A wanted maximum zone-centre phonon frequency without LO shift for AlN (rock salt), reached by changing the biaxial strain in the (001) plane

At which biaxial strain in the (001) plane does the maximum zone-centre phonon frequency without LO shift of AlN (rock salt) come to 524 cm⁻¹? The tolerance is 6 cm⁻¹. Runs are done with PBE in VASP. The choice is limited to -3, -2, -1 and 0 %. Runs at other settings are not possible.

First setting 0 %. The value comes out as 441 cm⁻¹.

Run one was at an extreme setting. The value was below the target. Only one direction is left to search. -1 % was tried next. Result: 482 cm⁻¹.

A straight line through the last two runs reaches the target at about -2.0 %. The nearest available setting is -2 %. It gives 523 cm⁻¹.

The target was 524 cm⁻¹. This result is within the tolerance. No further runs are needed.